To find the biaxial strain in the (001) plane at which Mg3ZnO4 (P4/mmm) has a volume per atom of 9.195 Å³ (within 0.010 Å³), I ran r2SCAN calculations in VASP. Runs are restricted to the following settings: -2.4, -1.6, -0.8 and 0 %.

The first run, at 0 %, gives 9.381 Å³. So far the value is too high. The next setting follows from the fact that stretching a crystal usually gives it more volume, which points to -0.8 %. Its result is 9.289 Å³. A linear estimate from the last two points puts the target near -1.62 %. The closest setting that can be run is -1.6 %, and it gives 9.197 Å³. This is close enough to 9.195 Å³, and the search ends after three runs.

Below is each run in turn, in the same order as in the text above.

| strain (%) | volume per atom (Å³) |
|---|---|
| 0 | 9.381 |
| -0.8 | 9.289 |
| -1.6 | 9.197 |